# Finding the pressure that gives GeSn (zinc blende) a chosen change in volume per atom

The change in volume per atom of GeSn (zinc blende) depends on the pressure. We look for the pressure that gives -3.17 %, within 0.40 %. For this we run PBE calculations in CP2K. The calculations can be done only at 1.5, 3, 4.5 and 6 GPa.

At 3 GPa, the first run gives -5.95 %. The result is below the target. We do not yet know the direction. A second run at 4.5 GPa gives -8.29 %. By a straight line through the last two points, the target lies at about 1.2 GPa. We run at 1.5 GPa, the nearest setting. This gives -3.24 %. The result agrees with -3.17 % within the tolerance. The search ends after three runs.